### Strain along [0001] under uniaxial stress needed for the target birefringence of Mg2SiSnO6 (R3)

We look for the strain along [0001] under uniaxial stress at which Mg2SiSnO6 (R3) has a birefringence of -0.1088, within 0.0010. All runs use PBE in VASP. The available settings are limited to 0, +1.2, +2.4 and +3.6 %.

At 0 %, the first run gives -0.1110. Result of the first run: too low, at the end of the range of settings. The search therefore continues on the one remaining side, with +2.4 %, which gives -0.0999.

Since the target falls between 0 % and +2.4 %, we try +1.2 % and get -0.1055. Outcome: no suitable setting. The results for the neighbours 0 % and +1.2 % enclose -0.1088, both outside the tolerance. 0 % is closest, giving -0.1110. The line through both results meets the target at roughly +0.5 %.